**Finding the pressure that gives ZnSnO2 (P4mm) the mean nearest-neighbour distance we want**

We want to find the pressure at which ZnSnO2 (P4mm) has a mean nearest-neighbour distance of 2.0604 Å, give or take 0.0008 Å. To get there, we run PBE+D3(BJ) in VASP. We can only run it at 0, 2, 4 and 6 GPa, so those are the settings to pick from.

At 0 GPa, the result is 2.0755 Å. We know that pressure usually brings the atoms closer together. With the current value too high, the sensible next step is 2 GPa, and that gives 2.0696 Å. If you draw a straight line through the last two points, it reaches the target near 5.1 GPa. So we go to 6 GPa, the closest available, and get 2.0604 Å. This is close enough to 2.0604 Å, within the tolerance, so the search is done after three runs.